Adjusting the pressure to reach a target mean nearest-neighbour distance in GaSb (zinc blende)

At which pressure does the mean nearest-neighbour distance of GaSb (zinc blende) reach 2.625 Å? We allow a tolerance of 0.005 Å and find the answer with PET-MAD-S 1.6 calculations in UPET. Only the following settings are open to us for calculations: 0, 2, 4, 6 and 8 GPa. Any answer must come from one of these.

To start, we run the calculation at 8 GPa. It gives 2.553 Å.
Let us use what we know from physics. The current value is too low, and pressure usually brings the atoms closer together. That points us toward 4 GPa, and the calculation gives 2.598 Å.
The last two runs define a straight line, and that line reaches the target near 1.6 GPa. The closest setting on offer is 2 GPa. It gives 2.625 Å.
This is close enough to the target of 2.625 Å, so the search ends after three runs.